**Locating a desired minimum direct gap among crystals that contain gallium**

To find which of 12 crystals that contain gallium has a minimum direct gap of 2.08 eV within 0.10 eV, I calculated the candidates one by one using VASP 6.6.1 at the HSE06 level. The structures used here had previously been relaxed with r2SCAN.

The search draws on the known mean atomic mass of each candidate, given in this table.

| candidate | structure | mean atomic mass (u) |
|---|---|---|
| AlGa5Sb6 | P3m1 | 92.2 |
| AlGa3TlAs5 | R3m | 81.5 |
| GaAlP2 | Pmn2_1 | 39.7 |
| ScAl2GaS6 | R3 | 36.1 |
| Ga5Sb3As2 | Imm2 | 86.4 |
| Ga2In4As3P3 | P3m1 | 76.4 |
| AlGaIn8As10 | Cm | 88.2 |
| GaAlN2 | P-4m2 | 31.2 |
| ScZnGaO4 | R3m | 34.9 |
| AlGaIn2P4 | Cm | 56.3 |
| Ga4AsP3 | P-43m | 55.8 |
| GaB2As2P | P3m1 | 45.4 |

For crystals that contain gallium, earlier results indicate that the minimum direct gap is mostly smaller where the mean atomic mass is higher. I chose the candidates accordingly.

A first calculation for Ga4AsP3 gave 1.95 eV.

To bring the value up, I chose GaB2As2P, whose mean atomic mass is lower at 45.4 u. Its result was 2.14 eV.

This crystal is the one that was sought, and the search ended after two runs.